For GaFe2N3 (Imm2), the biaxial strain in the (100) plane is varied until the density comes to 5.952 g/cm³ within 0.020 g/cm³. Runs use VASP with PBE. The available settings are -1.2, 0, +1.2 and +2.4 %. Runs at other settings are not possible.

The search starts at 0 % with a result of 5.982 g/cm³.

The current value is too high. Since stretching a crystal usually lowers its density, the next run uses +2.4 %, which gives 5.811 g/cm³.

The target is bracketed by 0 % and +2.4 %. A run at +1.2 %, in between, gives 5.898 g/cm³.

The results for 0 % and +1.2 % bracket 5.952 g/cm³, and no setting lies between them. Both miss the tolerance. 0 % is the closer, at 5.982 g/cm³. A straight line through the two results crosses the target at about +0.4 %.